### Finding the strain along [100] under uniaxial stress that gives TiSnPb2O6 (I4mm) a chosen mean nearest-neighbour distance

The question here is at which strain along [100] under uniaxial stress the mean nearest-neighbour distance of TiSnPb2O6 (I4mm) reaches 2.1092 Å, within 0.0004 Å. We answer it with SevenNet-l3i5 calculations in SevenNet. The available settings are limited to -2, -1, 0, +1 and +2 %.

We start at 0 % and get 2.1128 Å. Our current value is too high, and stretching a crystal usually moves its atoms apart. The search therefore moves to -1 %, which gives 2.1106 Å.

Drawing a straight line through the last two results, we expect the target near -1.6 %. We take the closest available setting, -2 %, and get 2.1084 Å. Here the search finds no suitable setting. Neighbours -2 % and -1 % give results on either side of 2.1092 Å, and both are outside the tolerance. The best we can do is -2 %, at 2.1084 Å. Interpolating in a straight line between the two results, the target would be reached at about -1.6 %.